Task: among 8 crystals of space group P4/mmm that contain nitrogen, find one with a Debye temperature of 646.75 K, within 20.00 K. Each candidate is calculated separately with PET-OMAD-S in UPET. The table below lists the volume per atom of every candidate, taken from earlier calculations.

| candidate | volume per atom (Å³) |
|---|---|
| HfMoN2 | 10.598 |
| TiMoN2 | 9.572 |
| Ti2CN | 9.549 |
| Hf2CN | 11.788 |
| BaCa2BiN | 26.625 |
| ScAlN2 | 9.913 |
| HfGeN2 | 11.455 |
| Al5GaN6 | 8.487 |

In earlier results for crystals of space group P4/mmm that contain nitrogen, crystals with a larger volume per atom mostly show a lower Debye temperature. That is the rule used here to select candidates.

The search begins with HfGeN2, whose Debye temperature is 457.93 K. With the value below the target, Al5GaN6 is chosen for its smaller volume per atom of 8.487 Å³. It yields 1052.31 K. Next, a linear estimate from the last two results gives a volume per atom of about 10.512 Å³, so HfMoN2 (10.598 Å³) is calculated. It gives 515.50 K. Drawing a straight line through the last two results gives a volume per atom of about 10.082 Å³. The closest remaining candidate is ScAlN2, at 9.913 Å³, which gives 982.43 K. Here the search comes to an end without finding a suitable crystal. Based on the results and on the rule used to choose candidates, a volume per atom between 9.913 Å³ and 10.598 Å³ would be needed, but none of the untried candidates has one. For reference, the closest result was for HfMoN2, at 515.50 K.